This memo records a search for the pressure at which KLiTa2O6 (R32) has a mean nearest-neighbour distance of 2.0565 Å, within 0.0020 Å, using PET-MAD-S 1.6+D3(BJ) in UPET 0.3.1. Runs are available only at the following settings: 0, 1.5, 3 and 4.5 GPa.

Run 1 at 0 GPa: 2.0683 Å.
Pressure usually brings the atoms closer together. With the value too high, this points to 1.5 GPa as the next setting. Result: 2.0595 Å.
Correct direction, insufficient step. Next: 4.5 GPa. Result: 2.0449 Å.
With the target between the results at 1.5 GPa and 4.5 GPa, the intermediate setting 3 GPa is run next and gives 2.0515 Å.
The results for the adjacent settings 1.5 GPa and 3 GPa enclose 2.0565 Å, yet each lies outside the tolerance. The closest result belongs to 1.5 GPa and amounts to 2.0595 Å. Joining the two results by a straight line gives an estimate of about 2.1 GPa for the target.